This search asks which share of O replaced by Se gives CaO (rock salt) a longitudinal speed of sound of 5.05 km/s, within 0.20 km/s. The calculations are done with PBEsol in Quantum ESPRESSO 7.5. Runs can be done at 0, 25, 75 and 100 %, but not at any setting in between or beyond.

At 25 %, the first result is 6.75 km/s. That is too high, and one run does not show which way to go, so a second run is made at 75 %. It gives 5.42 km/s. A straight line through the last two runs reaches the target at about 89 %. The nearest available setting is 100 %, which gives 5.02 km/s. This result is close enough, so no further runs are needed.